### Finding the strain along [010] under uniaxial stress that gives NiPtSi2 (Pmn2_1) a wanted uniaxial stress

For NiPtSi2 (Pmn2_1), we look for the strain along [010] under uniaxial stress that brings the uniaxial stress to -3.805 GPa, within 0.600 GPa. Each setting is calculated with PBE, using VASP 6.6.1. The available settings are -3, -1.5, +1.5 and +3 %. Runs at other values are not possible.

Starting at +3 %, the value comes out as 4.713 GPa. So far the result is too high. From physics we know that more stretching needs more tensile stress. Following that, the next run is at -1.5 %, which gives -2.748 GPa. The value came closer but is still short of the target, so we continue to -3 % and get -5.721 GPa. Settings -3 % and -1.5 % are neighbours, and their results bracket -3.805 GPa. Neither is close enough. The nearest result comes from -1.5 % (-2.748 GPa). Linear interpolation puts the target near -2.0 %.